I search 13 sheets that contain platinum for a band gap of 0.65 eV ± 0.04 eV, calculating one candidate after another with PBE+D3(BJ) in GPAW 26.7.0.

Known mean nearest-neighbour distances from earlier calculations, one per candidate:

| candidate | form | mean nearest-neighbour distance (Å) |
|---|---|---|
| PtO2 | single layer | 2.044 |
| Pt3Se5S | 3 layers | 2.474 |
| PtSe2 | 3 layers | 2.521 |
| PdPtTe2Se2 | single layer | 2.588 |
| VPtTe2Se2 | 2 layers | 2.518 |
| HfPtSe3S | 4 layers | 2.515 |
| Pt2PBr | 2 layers | 2.458 |
| PtSnSeS3 | 2 layers | 2.448 |
| Pt2TeS3 | single layer | 2.465 |
| Zr2PtSnS8 | single layer | 2.473 |
| PtSeS | turned 180°, Se over Se | 2.445 |
| VPt3Se8 | single layer | 2.515 |
| PtBrCl | parallel, Br over Br | 2.571 |

Within sheets that contain platinum, earlier results link a larger mean nearest-neighbour distance to a smaller band gap in most cases. I let this steer the search.

The first candidate is PtSe2, and its band gap comes out as 0.00 eV. That is too low, so I turn to a crystal with a smaller mean nearest-neighbour distance: PtSeS, at 2.445 Å. It gives 0.67 eV. This crystal meets the target, which ends the search after two runs.